One candidate at a time, PET-OMat-S calculations in UPET give the shear modulus of 10 crystals that contain phosphorus, until one reaches 59.9 GPa within 3.0 GPa.

The table below collects the mean nearest-neighbour distance of all candidates, as obtained in earlier calculations.

| candidate | structure | mean nearest-neighbour distance (Å) |
|---|---|---|
| Al6As5P | P31m | 2.44 |
| Na2TaNbP4 | C2/m | 2.63 |
| CuPbP2 | I-42d | 2.37 |
| Co5NiP3 | Amm2 | 2.20 |
| ZrCo3P2 | P6/mmm | 2.36 |
| Mg3Hg3As2P | P-6 | 2.80 |
| RuAsP | Pmn2_1 | 2.35 |
| Ga4In2As3P3 | Cm | 2.45 |
| Ta2NbMoP4 | Pm | 2.50 |
| Ni2AsPS2 | P2_1 | 2.26 |

Earlier results for crystals that contain phosphorus show that those with a larger mean nearest-neighbour distance mostly have a lower shear modulus. The search uses this to choose the next candidate. The search starts with CuPbP2, which gives 17.5 GPa. With the value too low, Co5NiP3 follows, with a smaller mean nearest-neighbour distance of 2.20 Å. It yields 73.9 GPa. From the last two results, a linear estimate puts the target at about 2.24 Å in mean nearest-neighbour distance. Among those left, Ni2AsPS2 is nearest at 2.26 Å, and its result is 59.9 GPa. At 59.9 GPa, Ni2AsPS2 meets the target of 59.9 GPa. In total, three runs were needed.